### Choosing the biaxial strain in the (010) plane that gives AlNi (C2/m) a target volume per atom

This search seeks the biaxial strain in the (010) plane for which the volume per atom of AlNi (C2/m) equals 11.97 Å³ within 0.03 Å³. All runs are PBEsol calculations in VASP. Only the settings -2, -1, 0, +1 and +2 % are available for calculation.

Starting at -1 %, the result is 12.08 Å³.

The last result was too high. The relevant physical fact is that stretching a crystal usually gives it more volume. Accordingly, -2 % was chosen next. This run gave 11.98 Å³.

This is within the tolerance. The search is complete.